This report covers a search for the pressure that gives Ta3NbO10 (Pm) a lattice parameter b of 3.7947 Å within 0.0060 Å, based on SevenNet-l3i5+D3(BJ) calculations in SevenNet. The search is confined to 0, 5, 10, 15 and 20 GPa, since runs are possible at these settings only.

The first run, at 0 GPa, gives 3.8553 Å. Status: the value is too high. It is known that pressure usually shortens the lattice parameters. Setting 5 GPa lies on the side this indicates, and its result is 3.8227 Å. A straight line through the last two runs reaches the target at about 9.3 GPa. The nearest available setting, 10 GPa, gives 3.7930 Å. This is within tolerance of the target, and the search ends.

All runs from this section are given below in order of execution.

| pressure (GPa) | b (Å) |
|---|---|
| 0 | 3.8553 |
| 5 | 3.8227 |
| 10 | 3.7930 |